Finding the pressure that gives Hf2WSiC4 (P3m1) a chosen volume per atom

At which pressure does the volume per atom of Hf2WSiC4 (P3m1) reach 13.448 Å³? We allow a tolerance of 0.020 Å³ and find the answer with r2SCAN calculations in GPAW 26.7.0. It helps to know from the start that runs are possible only at 0, 2, 4 and 6 GPa and at no setting in between.

To start, we run the calculation at 0 GPa. It gives 13.736 Å³. Let us use what we know from physics. The current value is too high, and pressure lowers the volume per atom. That points us toward 4 GPa, and the calculation gives 13.456 Å³. This is within the tolerance, so we stop. In total the search needed two runs.